**Finding the share of Sb replaced by P that gives InSb (I-4m2) a target lattice parameter a**

This page tracks a search for the share of Sb replaced by P that brings the lattice parameter a of InSb (I-4m2) to 4.3726 Å within 0.0200 Å, with each run done in GPAW 26.7.0 at the PBE level. Runs are only possible at the following settings: 0, 33.3, 66.7 and 100 %.

The first run, at 0 %, gives 4.7210 Å. The first run used the setting at the very end of the range, and its result came out too high. That leaves only the settings on one side of it, so the next run used 33.3 %, which gave 4.5460 Å. Fitting a straight line through the two most recent results gives about 66 %, and the nearest setting, 66.7 %, yields 4.3835 Å. The result is within the tolerance, which completes the search after three runs.